Among 12 films that contain aluminium, which one has an electron affinity of 3.6 eV, within 0.1 eV? We calculate the electron affinity one candidate at a time with HSE06@PBE in GPAW. All crystal structures had been relaxed with PBEsol before these calculations were run. The earlier calculations give us the band gap of every candidate, as the table shows:

```
candidate         crystal structure    film  band gap (eV)
AlAgO2(11-20)                  R-3m   4.3 Å           2.82
AlGaInP3(110)                C222_1   5.3 Å           1.68
Al3Ga2P4N(010)                   Cm   5.6 Å           1.48
AlGa5N6(10-10)                 P31m   4.8 Å           2.66
Al3Ga2Sb5(100)                   C2  19.4 Å           0.92
AlGaInAs3(11-20)               P3m1   6.2 Å           0.90
Al5As2P3(100)                  Imm2   5.9 Å           0.95
AlGa2P2N(100)                  Imm2   5.4 Å           0.96
Li4TaAlO6(010)                 Amm2  15.5 Å           5.17
InAlN2(110)                   I-42d   8.3 Å           1.99
Al2GaN3(010)                   Imm2   4.7 Å           2.72
GaAl3N4(010)                     Cm   4.7 Å           3.07
```

Among earlier results for films that contain aluminium, those with a larger band gap mostly have a smaller electron affinity, so that is what guides the choice here.

Our first pick is AlGa5N6(10-10). It comes out at 3.8 eV. The result is too high, so a crystal with a larger band gap comes next: AlAgO2(11-20), with a band gap of 2.82 eV. It gives 3.4 eV. We're below the target, so we pick Al2GaN3(010), whose band gap of 2.72 eV is smaller. That gives 3.5 eV. With that result, close to 3.6 eV, this crystal is the one the search was looking for.